Task: among 16 crystals of four elements, find one with a maximum atomic spin moment of 4.7 μB (tolerance 0.2 μB). Method: PBE+U, in VASP, one candidate per run.

Volume per atom of the candidates, from earlier calculations:

| candidate | volume per atom (Å³) |
|---|---|
| Li6CoB4O10 (P-1) | 9.7 |
| LiCr3Al8O17 (Cm) | 11.4 |
| V2Al2Bi2O9 (Pbam) | 13.6 |
| Rb2NaGdCl6 (Fm-3m) | 32.0 |
| Rb3Mn2CoF9 (P6_3/mmc) | 16.1 |
| Na2FeAgO3 (P2_1/c) | 15.1 |
| K2Ti4Mn2O13 (C2/m) | 12.9 |
| Na2V3NiO10 (Pm) | 13.7 |
| BaLiFeF6 (P-31c) | 15.3 |
| GdRh4Ge4Sn2 (I-42m) | 19.2 |
| ZnCrRhO4 (P4_322) | 11.1 |
| EuMg7FeRu4 (Imm2) | 18.4 |
| KSr3V4O12 (P2) | 11.9 |
| RbVNiO4 (Pnma) | 19.0 |
| Ti8CrAg2O19 (C2/m) | 12.1 |
| FeCoAgF6 (P4_2nm) | 13.7 |

Earlier results for crystals of four elements show that those with a larger volume per atom mostly have a larger maximum atomic spin moment. This guides the choice among the candidates.

For GdRh4Ge4Sn2, the first candidate, the maximum atomic spin moment is 6.9 μB.

Above the target, so the choice moves to a smaller volume per atom. K2Ti4Mn2O13 (12.9 Å³) gives 3.1 μB.

A straight line through the last two results puts the target at a volume per atom of about 15.6 Å³. Nearest among those left: BaLiFeF6 (15.3 Å³), which gives 4.4 μB.

The last two results, joined by a straight line, place the target near a volume per atom of 15.9 Å³. Rb3Mn2CoF9, with 16.1 Å³, comes nearest and gives 4.7 μB.

This crystal is the one sought, and the search ends.